**Finding the strain along [100] under uniaxial stress that gave V2MoO8 (Cmm2) a set band gap**

Task: find the strain along [100] under uniaxial stress at which the band gap of V2MoO8 (Cmm2) reached 2.22 eV, within 0.01 eV. Calculations were run with DD-r2SCANH in VASP. Geometry: relaxed with r2SCAN prior to the calculations recorded here. The runs were limited to -1.5, -0.75, 0, +0.75 and +1.5 %. No other settings were possible.

The series began at 0 %, with a result of 2.27 eV. Too high. With only one point the direction was not known, so a second run followed at +1.5 %, giving 2.18 eV.

From a straight line through the last two points, the target lay at about +0.83 %. At +0.75 %, the nearest available setting, the result was 2.23 eV. This result was close enough to the target of 2.22 eV, within the tolerance, and the search was finished.